The share of Ga replaced by Al is sought at which GaInN2 (Cm) has a lattice parameter a of 12.521 Å within 0.009 Å. Each run is a PET-OMat-S calculation in UPET 0.3.1. The choice of setting is restricted to 0, 33.3, 66.7 and 100 %.

A first run at 0 % yields 12.586 Å. The first run used an extreme setting and gave a value that is too high, which leaves settings on one side only. The next is 33.3 %, giving 12.524 Å. At 33.3 %, 12.524 Å meets the target of 12.521 Å, after two runs.